**Finding a crystal with a wanted band gap among crystals of space group P3m1 that contain arsenic**

Among 13 crystals of space group P3m1 that contain arsenic, we want one with a band gap of 1.0 eV, accepting a deviation of up to 0.1 eV. The candidates are run one by one with PBE0 in PySCF. We did not relax the structures with the same method. They had been relaxed with PBEsol before these calculations.

The following table lists the mean atomic mass of each candidate, known before the search.

```
candidate   mean atomic mass (u)
AlIn2Sb2As                  95.8
GaInAs2                     83.6
Al2InAs3                    65.6
AlIn2As3                    80.2
Al3As2P                     43.6
Ga2BiAs                    105.8
Al2AsP                      40.0
In3SbAs2                   102.7
Al2GaAsP2                   43.4
In4AsP3                     78.4
B2SbAs                      54.6
Ca2AsI                      70.5
In3AsP2                     80.2
```

For crystals of space group P3m1 that contain arsenic, previous results suggest that the mean atomic mass and the band gap tend to move in opposite directions: a higher mean atomic mass mostly means a smaller band gap. The search makes use of this. For the first candidate, Ca2AsI, the result is 3.5 eV. Since the value is too high, we picked Ga2BiAs, which has a higher mean atomic mass of 105.8 u. The result is 0.0 eV. A linear estimate from the two most recent results gives a mean atomic mass of about 95.7 u. The nearest remaining crystal is AlIn2Sb2As, with 95.8 u, and it gives 0.0 eV. The result is below the target, which points to a crystal with a lower mean atomic mass. Next is In4AsP3 (78.4 u), giving 1.7 eV. Drawing a straight line through the last two results, we expect the target at a mean atomic mass of roughly 85.6 u. GaInAs2, with 83.6 u, is the nearest remaining candidate and gives 1.0 eV. The target is reached by GaInAs2, at 1.0 eV. In total the search took five runs.